Tuning the minimum direct gap of Ge4Se3S (Pm) by strain along [001] under uniaxial stress

For Ge4Se3S (Pm), the minimum direct gap should reach 0.998 eV, give or take 0.004 eV. The setting varied is the strain along [001] under uniaxial stress, and each run uses rev-vdW-DF2 in Quantum ESPRESSO 7.5. Runs are available only at the following settings: -1, -0.5, 0, +0.5 and +1 %.

Starting at +1 %, the calculation gives 0.969 eV.

The search started at one end of the range of settings. That first value was too low, so the search has to head the other way. Trying 0 % gives 0.998 eV.

The result lies within the tolerance, and the search is finished.